## Identifying a crystal with a required density of states near the Fermi level among films that contain tantalum

We sought, among 13 films that contain tantalum, a crystal with a density of states near the Fermi level of 0.336 states/eV per atom, within 0.030 states/eV per atom. The density of states near the Fermi level was calculated for one candidate at a time with r2SCAN in VASP.

The mean nearest-neighbour distance of each candidate, as known from earlier calculations, is listed in the table below.

```json
[
  {"candidate": "TaNbN2(010)", "crystal structure": "Pmm2", "film": "4.4 Å", "mean nearest-neighbour distance (Å)": 2.1098},
  {"candidate": "TaPt3(100)", "crystal structure": "Pmmn", "film": "4.6 Å", "mean nearest-neighbour distance (Å)": 2.6128},
  {"candidate": "TiTaAl3Co(010)", "crystal structure": "Amm2", "film": "5.5 Å", "mean nearest-neighbour distance (Å)": 2.5985},
  {"candidate": "Ta3WN4(100)", "crystal structure": "Imm2", "film": "5.8 Å", "mean nearest-neighbour distance (Å)": 2.0970},
  {"candidate": "TaW3Si8(001)", "crystal structure": "C2/m", "film": "4.0 Å", "mean nearest-neighbour distance (Å)": 2.5109},
  {"candidate": "TaRu3(111)", "crystal structure": "Cu3Au type", "film": "4.5 Å", "mean nearest-neighbour distance (Å)": 2.5568},
  {"candidate": "Ta2NbC3(001)", "crystal structure": "Cmcm", "film": "4.4 Å", "mean nearest-neighbour distance (Å)": 2.1429},
  {"candidate": "HfTaNbC3(010)", "crystal structure": "Imm2", "film": "9.0 Å", "mean nearest-neighbour distance (Å)": 2.1681},
  {"candidate": "TaVRu2(110)", "crystal structure": "P4/mmm", "film": "6.2 Å", "mean nearest-neighbour distance (Å)": 2.5783},
  {"candidate": "Ta3Ru(110)", "crystal structure": "P4/mmm", "film": "4.5 Å", "mean nearest-neighbour distance (Å)": 2.5956},
  {"candidate": "TaSiC2(11-20)", "crystal structure": "R3m", "film": "8.0 Å", "mean nearest-neighbour distance (Å)": 1.9018},
  {"candidate": "Ta2CN(11-20)", "crystal structure": "P3m1", "film": "6.5 Å", "mean nearest-neighbour distance (Å)": 2.0010},
  {"candidate": "TaC(001)", "crystal structure": "rock salt", "film": "8.9 Å", "mean nearest-neighbour distance (Å)": 2.1309}
]
```

Earlier results for films that contain tantalum show that those with a larger mean nearest-neighbour distance mostly have a higher density of states near the Fermi level, and this trend was used to guide the choice of candidates.

Starting with TaRu3(111), the calculated density of states near the Fermi level is 1.121 states/eV per atom.

The value lies above the target. The next candidate, Ta2CN(11-20), has a smaller mean nearest-neighbour distance of 2.0010 Å and yields 0.313 states/eV per atom.

Its value matches the target of 0.336 states/eV per atom within the tolerance, so this is the crystal being looked for.